This page records a search for the biaxial strain in the (110) plane that brings the mean nearest-neighbour distance of Sr2NbRuO6 (P4/mmm) to 2.143 Å (tolerance 0.001 Å), using PBE in VASP. The only settings available for runs are -1.6, -0.8, 0, +0.8 and +1.6 %.

I started at 0 %, which gives 2.137 Å.

The result so far is too low. Since stretching a crystal usually moves its atoms apart, I moved to +1.6 %, which gives 2.149 Å.

A straight line through the last two runs reaches the target at about +0.80 %. The nearest setting available is +0.8 %, which gives 2.143 Å.

That is within the tolerance, so the search ends here.